Target: minimum direct gap of 1.960 eV for GeO2 (P4_12_12), within 0.005 eV. Setting to vary: thickness of a film with (001) faces. Calculations with PW91 in VASP. Crystal structures: relaxed with PBE first. The values here were calculated on those. We can compute at 5.5, 7.3, 9.1 and 11 Å and at no other settings.

Started at 7.3 Å. Result: 1.934 eV. Too low. One run does not show which way to go. Second run at 11 Å: 1.866 eV. Direction was wrong. Other side, 5.5 Å, gives 1.962 eV. This meets the target of 1.960 eV. Done after three runs.